The question is at which biaxial strain in the (100) plane the strain normal to the plane of InCuBr4 (C2/m) reaches 0.809 %, within 0.100 %. I answered it with PET-MAD-S 1.6+D3(BJ) calculations in UPET. We can run the calculations at -2.4, -1.2, +1.2 and +2.4 % and at no other setting.

I started at +2.4 %, which gives -1.476 %. So far the value is too low. The next setting follows from the fact that a crystal that is stretched in a plane usually gets thinner across it, which points to -1.2 %. Its result is 0.755 %. That meets the target within the tolerance, and the search ends there.